## Search among crystals of two elements for a target band gap

Task: find which of 10 crystals of two elements had a band gap of 4.743 eV, within 0.300 eV. The band gap was calculated with PBE+D4 in CP2K, one candidate at a time. Before these runs, the structures had been relaxed using PBEsol.

The table gives the known mean atomic mass of every candidate.

```
candidate     structure  mean atomic mass (u)
BaGa4            I4/mmm                    83
MgH2             rutile                     9
ZnS           NiAs type                    49
Al2Cu      antifluorite                    39
NaF           rock salt                    21
KF            rock salt                    29
Ga2O3              R-3c                    37
LiF           rock salt                    13
K2Se3            Cmc2_1                    63
AlN           rock salt                    20
```

Previous results for crystals of two elements had shown that the band gap was mostly smaller where the mean atomic mass was higher. This was used to pick candidates.

The search began with ZnS. Result: 0.400 eV. Too low, so a crystal with a lower mean atomic mass was taken next: AlN (mean atomic mass 20 u). It gave 4.583 eV. That matched the target of 4.743 eV within the tolerance, and the search among crystals stopped here.